## Searching films with (100) faces for a chosen maximum atomic spin moment

Which of 12 films with (100) faces has a maximum atomic spin moment of 2.80 μB, within 0.10 μB? The maximum atomic spin moment is calculated with PBEsol in GPAW with local orbitals, one candidate at a time.

Each candidate's density of states near the Fermi level is already known from past calculations. The table gathers them in one place.

```json
[
  {"candidate": "TiRuO4(100)", "crystal structure": "Cmmm", "film": "6.5 Å", "DOS within 0.2 eV of the Fermi level (states/eV per atom)": 0.695},
  {"candidate": "FeCo(100)", "crystal structure": "Cmmm", "film": "4.2 Å", "DOS within 0.2 eV of the Fermi level (states/eV per atom)": 1.321},
  {"candidate": "InCo2Sb(100)", "crystal structure": "P2_1", "film": "4.9 Å", "DOS within 0.2 eV of the Fermi level (states/eV per atom)": 1.167},
  {"candidate": "CaMnSn(100)", "crystal structure": "P4/nmm", "film": "6.7 Å", "DOS within 0.2 eV of the Fermi level (states/eV per atom)": 0.833},
  {"candidate": "CaFe2AsP(100)", "crystal structure": "I4mm", "film": "3.9 Å", "DOS within 0.2 eV of the Fermi level (states/eV per atom)": 0.986},
  {"candidate": "TiVSiGe(100)", "crystal structure": "–", "film": "7 Å, V at the surface", "DOS within 0.2 eV of the Fermi level (states/eV per atom)": 0.775},
  {"candidate": "CuSnO2(100)", "crystal structure": "I4mm", "film": "3.8 Å", "DOS within 0.2 eV of the Fermi level (states/eV per atom)": 0.220},
  {"candidate": "CoRuSi2(100)", "crystal structure": "P2_1", "film": "9.1 Å", "DOS within 0.2 eV of the Fermi level (states/eV per atom)": 0.475},
  {"candidate": "CoCu4(100)", "crystal structure": "C2/m", "film": "11.0 Å", "DOS within 0.2 eV of the Fermi level (states/eV per atom)": 0.785},
  {"candidate": "AlCo2Pt(100)", "crystal structure": "I4/mmm", "film": "9.1 Å", "DOS within 0.2 eV of the Fermi level (states/eV per atom)": 1.184},
  {"candidate": "CoCu(100)", "crystal structure": "P4/nmm", "film": "5.4 Å", "DOS within 0.2 eV of the Fermi level (states/eV per atom)": 0.985},
  {"candidate": "FeCo4(100)", "crystal structure": "C2/m", "film": "3.6 Å", "DOS within 0.2 eV of the Fermi level (states/eV per atom)": 1.151}
]
```

Among films with (100) faces, a higher density of states near the Fermi level usually goes with a larger maximum atomic spin moment. The search uses this as a guide.

The first calculation is for CuSnO2(100). It yields 0.00 μB.

This is below the target. A candidate with a higher density of states near the Fermi level should help, and CaFe2AsP(100) has one, at 0.986 states/eV per atom. Its result is 1.73 μB.

The result is too low. The next pick is AlCo2Pt(100), with a higher density of states near the Fermi level of 1.184 states/eV per atom. It returns 1.44 μB.

The guide misleads here. The result for AlCo2Pt(100) moved away from the target, showing that the density of states near the Fermi level is not everything. We keep going. Since the value is too low, the search moves to FeCo(100), whose density of states near the Fermi level is higher at 1.321 states/eV per atom. Its result is 2.84 μB.

That result is close enough to the target of 2.80 μB. The search ends with this crystal.